Target: a film height of 3.06 Å for WMoS4 (single layer), within 0.01 Å. Setting varied: biaxial strain in its plane. Method: PBEsol in VASP 6.6.1. Values are available at -1.5, 0, +1.5 and +3 %. Other settings have no entries.

First run: at 0 %, 3.13 Å.

Too high. A single run gives no direction, so we try +3 %. The result is 3.06 Å.

This is close enough to 3.06 Å. The search is complete.